### Search among crystals of four elements for a specified minimum direct gap

For 11 crystals of four elements, the task is to find one whose minimum direct gap equals 2.679 eV within 0.080 eV, by calculating the minimum direct gap of single candidates in VASP 6.6.1 with HSE06. Prior to these calculations, the structures had been relaxed using r2SCAN. The candidates and their previously known mean atomic masses are as follows.

```
candidate   structure  mean atomic mass (u)
YAlGaN3          Imm2                    38
AlGa2As2P        Imm2                    58
BaSrTi2O6        Imm2                    42
Zn2Hg2SeS3       P3m1                    88
AlGa2InSb4       Amm2                    96
Cu2ZnSnSe4      I-42m                    78
Bi4TeSeO4        Cmmm                   111
Y2AlInN4         P3m1                    47
BaCd2AsP         P4mm                    94
YSc2InN4         R-3m                    44
In2CuAsTe2      I-4m2                   104
```

For crystals of four elements, earlier results indicate that the minimum direct gap is mostly smaller where the mean atomic mass is higher. The candidates are chosen on this basis. Starting with BaSrTi2O6, a value of 3.445 eV was obtained. To bring the value down, the search moved to a higher mean atomic mass: AlGa2As2P, with 58 u, gave 2.222 eV. A straight line through the last two results put the target at a mean atomic mass of about 52 u. Of the remaining candidates, Y2AlInN4 came nearest (47 u) and gave 2.073 eV. Contrary to expectation, Y2AlInN4 gave a result further from the target, so the mean atomic mass cannot serve as the sole guide. Further candidates are considered. To bring the value up, the next pick had a lower mean atomic mass. It was YSc2InN4, whose mean atomic mass was 44 u, and the result was 2.670 eV. This crystal reproduces 2.679 eV within the tolerance and is therefore the one that was looked for.